The question here is at which biaxial strain in its plane the ionisation energy of CuTe2Cl (single layer) reaches 5.23 eV, within 0.01 eV. We answer it with WC calculations in PySCF 2.15.1. Structural relaxation was done beforehand with PBEsol. Only the settings 0, +1.2, +2.4 and +3.6 % can be computed, and the search is restricted to these values.

The first run, at 0 %, gives 5.00 eV. Since the first run, at the very edge of the range, fell short of the target, the search could only move one way. The run at +2.4 % followed and returned 5.15 eV. Drawing a straight line through the last two results, we expect the target at about +3.7 %. The nearest setting we can use is +3.6 %, and it gives 5.23 eV. That is close enough to the target of 5.23 eV, and the search stops after three runs.